Using PET-OMAD-S in UPET 0.3.1, we calculate the elastic constant C13 of 8 crystals of space group I4/mmm that contain magnesium one at a time until one lies within 1 GPa of 34 GPa.

For each candidate the mean nearest-neighbour distance is already known from previous calculations, as shown below.

```
candidate  mean nearest-neighbour distance (Å)
Cs2Mg5Sn3                                 3.13
BaMg2Si2                                  2.77
Rb2Mg5Sn3                                 3.10
Mg2HgO3                                   2.12
MgPb2SeS2                                 2.72
Mg2Sb                                     2.93
Mg                                        3.08
Na2Mg5Sn3                                 2.98
```

Earlier results for crystals of space group I4/mmm that contain magnesium show that those with a larger mean nearest-neighbour distance mostly have a lower elastic constant C13. This guides the choice of the next candidate.

We start with Rb2Mg5Sn3 and obtain an elastic constant C13 of 17 GPa.

This is too low, so the next candidate has a smaller mean nearest-neighbour distance: Mg2Sb, with 2.93 Å. It gives 33 GPa.

With this result the target of 34 GPa is met, and the search among the crystals is complete.